### Searching crystals with the Heusler structure for a given maximum atomic spin moment

Which crystal, of 10 crystals with the Heusler structure, reaches a maximum atomic spin moment of 2.93 μB, within 0.10 μB? Candidates are calculated singly with PW91 in FLEUR. Before these calculations, each structure was relaxed with PBEsol.

From earlier calculations, the density of states near the Fermi level is known for every candidate:

<table>
<tr><th>candidate</th><th>DOS within 0.2 eV of the Fermi level (states/eV per atom)</th></tr>
<tr><td>AlCo2Ag</td><td>1.3</td></tr>
<tr><td>MnPd2Ge</td><td>0.5</td></tr>
<tr><td>MnNi2Sn</td><td>0.6</td></tr>
<tr><td>Li2TmIn</td><td>2.3</td></tr>
<tr><td>MnCo2Si</td><td>0.3</td></tr>
<tr><td>MnCo2Ge</td><td>0.3</td></tr>
<tr><td>AlCo2Mo</td><td>0.8</td></tr>
<tr><td>VNi2Sn</td><td>1.2</td></tr>
<tr><td>MnGaCo2</td><td>0.5</td></tr>
<tr><td>AlCo2Ru</td><td>0.7</td></tr>
</table>

Among crystals with the Heusler structure, a higher density of states near the Fermi level has mostly gone with a smaller maximum atomic spin moment in earlier results. The choice follows this trend.

1. The search starts with Li2TmIn, which gives 1.36 μB.
2. That is too low, so the next candidate has a lower density of states near the Fermi level: AlCo2Ag, at 1.3 states/eV per atom. It gives 0.73 μB.
3. Contrary to the guide, AlCo2Ag moves the result away from the target. Other factors besides the density of states near the Fermi level matter here. The search continues. Since the value is too low, MnCo2Ge is tried next for its lower density of states near the Fermi level of 0.3 states/eV per atom. It gives 2.95 μB.

The result lies within the tolerance, so this is the crystal being sought.